## Finding a crystal with a given volume per atom among crystals of space group Pm

The question is which of 14 crystals of space group Pm has a volume per atom of 11.562 Å³. A tolerance of 0.400 Å³ is allowed. Each candidate is calculated one at a time with PBE+D3(BJ) in VASP.

Below, each candidate appears with its known mean atomic mass.

```
candidate      mean atomic mass (u)
WMo3Te2Se6                   100.06
HfPtSe3S                     107.09
Zr2Hf2Te3Se5                 109.76
HfTiAs2Br2                    89.33
TaMoSe2S2                     83.16
SbAs7S12                      51.55
Li2H2SeO                      18.48
Sb4Te2Se3S                   101.12
HfTaSe2S2                     96.92
Ti2WMoTe3Se4S                 92.19
In2Sb2Te5Se                  119.01
WMoSe2S2                      83.64
PtSnSe2S2                     89.31
ZrHfSe3S3                     75.35
```

For crystals of space group Pm, mean atomic masses and volumes per atom mostly rise together in earlier results. So a higher mean atomic mass points to a larger volume per atom. The choice follows this rule. The first candidate is PtSnSe2S2. Its volume per atom comes out as 21.256 Å³. The result lies above the target. So we move to a lower mean atomic mass. SbAs7S12, with 51.55 u, gives 21.122 Å³. Too high. The next candidate needs a lower mean atomic mass. We take Li2H2SeO, at 18.48 u. The result is 11.789 Å³. This crystal is the one we were looking for. The search ends.